Which share of Mo replaced by W brings the density of MoSn2 (P6_222) to 10.7 g/cm³, within 0.1 g/cm³? Calculations with LDA, done in the unnamed code, settle this. Calculations can be done at 0, 33.3, 66.7 and 100 % and at no other setting.

First run at 100 %. Result: 12.4 g/cm³. The first run used a setting at one end of the range. Its value was too high. Only settings on one side remain. The next run uses 66.7 %. It gives 11.6 g/cm³. From the last two runs, a straight line puts the target at about 29 %. At 33.3 %, the closest setting, the run gives 10.7 g/cm³. At 33.3 %, the result is 10.7 g/cm³. The target is met after three runs.